This section looks for the share of Se replaced by S at which the longitudinal speed of sound of Ga2TeSe2 (I4_1md) comes to 3.50 km/s (to within 0.03 km/s). The calculations use PBEsol in VASP. Only the settings 0, 25, 50, 75 and 100 % are available for calculation.

We begin at 25 %, which gives 3.12 km/s. The value is too low. A single run cannot tell us in which direction to move, so we try 75 % next, which gives 3.39 km/s. The last two points, joined by a straight line, reach the target at about 95 %. The closest available setting, 100 %, gives 3.52 km/s. The value lies inside the tolerance, so the search finishes with three runs.